Biaxial strain in the (0001) plane as a control on the maximum zone-centre phonon frequency without LO shift of Pb2SeS (R-3m)

At which biaxial strain in the (0001) plane does the maximum zone-centre phonon frequency without LO shift of Pb2SeS (R-3m) reach 186.95 cm⁻¹, within 0.30 cm⁻¹? I answer this question with calculations using PET-MAD-S 1.6 in UPET. Calculations are available only at the following settings: 0, +1.5, +3 and +4.5 %.

I started the search at 0 %, where the value comes out as 187.88 cm⁻¹. I began at one end of the range of settings, and the result there was too high. All remaining candidates lie on the opposite side, so the second run uses +3 %. It gives 178.47 cm⁻¹.

Because 0 % and +3 % give results on opposite sides of the target, I next ran at +1.5 %, which lies between them, and found 186.36 cm⁻¹. Since the results for 0 % and +1.5 % enclose the target of 186.95 cm⁻¹ and no setting lies between these two, the search cannot go further, although neither result is within the tolerance. A linear estimate puts the target at about +0.9 %. The best available setting is +1.5 %, with 186.36 cm⁻¹.